The search covers 15 crystals that contain bromine, and ends when a candidate with a band gap of 3.507 eV, within 0.200 eV, is found. Each PBE calculation is done in GPAW.

The candidates and their mean nearest-neighbour distance, taken from earlier calculations, are shown below.

| candidate | structure | mean nearest-neighbour distance (Å) |
|---|---|---|
| Li12IBr2Cl9 | C2/m | 2.578 |
| LaYBr3Cl3 | P-6 | 2.941 |
| Rb2BaSrBr6 | P2_1/c | 3.193 |
| GaCuAsBr | R3m | 2.425 |
| Cu2BiBr | P-6m2 | 2.780 |
| Cs3HBr2 | P-6m2 | 3.540 |
| NaBr | P6_3/mmc | 2.921 |
| Cs3Bi2Br9 | P-3m1 | 3.096 |
| LiAgBrCl | P3m1 | 2.532 |
| LiAg3Br4 | C2/m | 2.860 |
| K4Br3Cl | Pm-3m | 3.306 |
| CsGeBr2Cl | Cm | 2.781 |
| Na2Ag2BrCl3 | Pmm2 | 2.810 |
| Sr2AgCBr | P4/mmm | 2.640 |
| Cs3IBr2 | P-6m2 | 3.750 |

The choice is guided by earlier results for crystals that contain bromine: in these, the band gap is mostly larger where the mean nearest-neighbour distance is larger. First, LiAgBrCl is calculated: 2.091 eV. As the result is too low, the search moves to a larger mean nearest-neighbour distance, choosing LiAg3Br4 (2.860 Å). This gives 1.227 eV. For LiAg3Br4 the result moves away from the target, which shows that the mean nearest-neighbour distance does not decide everything. As the result is too low, the search moves to a larger mean nearest-neighbour distance, choosing K4Br3Cl (3.306 Å). This gives 4.490 eV. A linear estimate from the last two results points to a mean nearest-neighbour distance of roughly 3.172 Å. The closest remaining candidate is Rb2BaSrBr6, at 3.193 Å, which gives 4.402 eV. Since this lies above the target, the next candidate is LaYBr3Cl3, with a smaller mean nearest-neighbour distance of 2.941 Å. It gives 3.390 eV. This is the crystal that matches 3.507 eV, so the search finishes here.